Here we search for the shear strain between [010] and [001] at which the mean nearest-neighbour distance of ZrHfSe4 (C2/m) equals 2.6524 Å to within 0.0008 Å, using PBE+D3(BJ) in VASP. The workflow supports runs at 0, +2.25, +4.5 and +6.75 % and at no other settings.

To begin with, we calculate at +2.25 % and get 2.6642 Å.

The result is too high, and with just one run the direction is unclear. We therefore try +6.75 %, which gives 2.6525 Å. That is inside the tolerance for a target of 2.6524 Å, so we stop after two runs.